For HfB2 (P6/mmm), the pressure is sought that yields a lattice parameter c of 3.4293 Å, with a tolerance of 0.0020 Å. Answers are obtained from r2SCAN calculations carried out with the unnamed plane-wave code. Calculations could be carried out only at 0, 2.5, 5, 7.5 and 10 GPa.

At 0 GPa, the first result is 3.4786 Å.
The current value is too high. As pressure usually shortens the lattice parameters, the appropriate next setting is 2.5 GPa, for which the calculation returned 3.4654 Å.
A straight line through the last two runs reaches the target at approximately 9.3 GPa. The nearest available setting, 10 GPa, gives 3.4292 Å.
With this result inside the tolerance, the search is complete after three runs in total.